## Crystals of space group P2/m with a given band gap

The search seeks, among 16 crystals of space group P2/m, one with a band gap of 3.644 eV to within 0.200 eV, calculating each candidate in turn with r2SCAN in GPAW. Structures had previously been relaxed with PBE. Known values of mean atomic mass for the candidates are as follows.

| candidate | mean atomic mass (u) |
|---|---|
| Al5InN6 | 27.8 |
| Si3GeO8 | 23.7 |
| BaLuAl4Ge4 | 71.1 |
| NbW3O8 | 64.4 |
| AlCu2Ag3 | 79.6 |
| Si3C | 24.1 |
| Ga5InN6 | 45.6 |
| Si3Ge | 39.2 |
| ZnCo3F8 | 32.8 |
| GaHgS2Cl | 74.0 |
| AlCu5 | 57.5 |
| NaLiIr2O4 | 59.8 |
| BaZrAl4Si2Ge2 | 53.8 |
| AlGaCu2O4 | 36.0 |
| TiTa2W3 | 160.2 |
| ZnGaS2Cl | 46.9 |

Among crystals of space group P2/m, a higher mean atomic mass has mostly gone with a smaller band gap in earlier results. The choice of candidates follows this rule.

1. Starting with TiTa2W3, the result is 0.000 eV.
2. Too low, so the search turns to a lower mean atomic mass, choosing AlCu2Ag3 (79.6 u), which gives 0.000 eV.
3. To raise the result, Si3GeO8, with a lower mean atomic mass of 23.7 u, is calculated next: 4.303 eV.
4. A straight line through the last two results puts the target at a mean atomic mass of about 32.3 u. Of those left, ZnCo3F8 comes nearest (32.8 u) and gives 1.843 eV.
5. From the last two results, a linear estimate gives a mean atomic mass of about 26.1 u. The closest candidate left is Al5InN6 (27.8 u), which gives 3.932 eV.

The results so far and the search rule place the sought crystal at a mean atomic mass between 27.8 u and 32.8 u, but none of the remaining candidates falls in this range. The closest result, 3.932 eV, was obtained for Al5InN6.